Search for a target electron affinity among films that contain antimony

Among 10 films that contain antimony, one with an electron affinity of 2.76 eV within 0.05 eV is sought. Candidates are calculated one after another using PBE+D3(BJ) in Quantum ESPRESSO. The calculations start from structures that had already been relaxed with PBEsol.

From earlier calculations, the candidates have the following values of band gap.

| candidate | crystal structure | film | band gap (eV) |
|---|---|---|---|
| AlGaSbAs(11-20) | R3m | 8.3 Å | 0.80 |
| GaInSbN(11-20) | P3m1 | 7.7 Å | 0.20 |
| In2SbAs(110) | – | 9 Å, Sb at the surface | 0.64 |
| SrCaSbI(110) | P4/mmm | 9.9 Å | 0.45 |
| GaAlSb2(11-20) | P3m1 | 8.7 Å | 0.95 |
| InSb(110) | zinc blende | 13.9 Å | 0.56 |
| CaMg2Sb2(0001) | P-3m1 | 22.4 Å | 1.05 |
| Zn3SbP5(001) | – | 14 Å, Sb at the surface | 1.27 |
| Ca2SbBr(11-20) | P-6m2 | 5.3 Å | 1.48 |
| AlIn2Sb2As(11-20) | P3m1 | 11.1 Å | 0.72 |

Earlier results for films that contain antimony show that those with a larger band gap mostly have a smaller electron affinity. This trend guides the choice of candidates.

The first candidate is SrCaSbI(110), with an electron affinity of 3.05 eV. As the result exceeds the target, the next candidate has a larger band gap. This is AlIn2Sb2As(11-20), at 0.72 eV, which gives 4.03 eV. The result for AlIn2Sb2As(11-20) moved away from the target, contrary to the rule of thumb, so the band gap does not determine the outcome alone. The search continues. As the result exceeds the target, the next candidate has a larger band gap. This is Ca2SbBr(11-20), at 1.48 eV, which gives 2.75 eV. This crystal thus meets the target of 2.76 eV within the tolerance and ends the search after three runs.